Sought: a crystal among 9 crystals that contain indium whose bulk modulus is 122.5 GPa, within 4.0 GPa. The bulk modulus is obtained with PBE in VASP, for one candidate at a time.

Listed below, for each candidate, is the formation energy as obtained in earlier calculations.

```json
[
  {"candidate": "AlGa2InSb4 (Pm)", "formation energy (eV/atom)": -0.1372},
  {"candidate": "Al3InP4 (P-43m)", "formation energy (eV/atom)": -0.5195},
  {"candidate": "AlGaIn2Sb4 (Cm)", "formation energy (eV/atom)": -0.1225},
  {"candidate": "Sc2Al2InN5 (C2/m)", "formation energy (eV/atom)": -1.0773},
  {"candidate": "Al3Ga2InP6 (Cm)", "formation energy (eV/atom)": -0.4858},
  {"candidate": "AlIn2BO6 (R32)", "formation energy (eV/atom)": -1.9924},
  {"candidate": "Al2GaInSb4 (P-42m)", "formation energy (eV/atom)": -0.1442},
  {"candidate": "In2SeS2 (C2)", "formation energy (eV/atom)": -0.4909},
  {"candidate": "InBAsP (Pmm2)", "formation energy (eV/atom)": 0.1390}
]
```

Earlier results for crystals that contain indium show that those with a higher formation energy mostly have a lower bulk modulus. This was used to guide the choice of candidates. Al2GaInSb4 is calculated first. A bulk modulus of 44.9 GPa is obtained. With the result too low, Sc2Al2InN5 is taken next, as its formation energy of -1.0773 eV/atom is lower. It gives 199.3 GPa. A straight line through the last two results puts the target at a formation energy of about -0.6132 eV/atom. Of the remaining candidates, Al3InP4 comes closest (-0.5195 eV/atom), and it gives 76.7 GPa. The search is concluded without a match. From the results obtained and the rule used to guide the search, the wanted crystal is expected to have a formation energy between -1.0773 eV/atom and -0.5195 eV/atom, but none of the untried candidates falls within this interval. The closest value found was that of Al3InP4, 76.7 GPa.